To identify the pressure giving an isotopically pure lattice thermal conductivity at 300 K of 490.2 W/(m K) (tolerance 6.0 W/(m K)) for BP (wurtzite), we performed PET-OMat-S+D3(BJ) calculations in UPET at several settings. Runs are available at 0, 1.5, 3 and 6 GPa and at no other settings.

We began at 3 GPa, which yields 522.0 W/(m K). The value exceeds the target. To establish the direction of change, we ran a second calculation at 1.5 GPa, which yields 491.5 W/(m K). This lies within the tolerance, and the search ends here.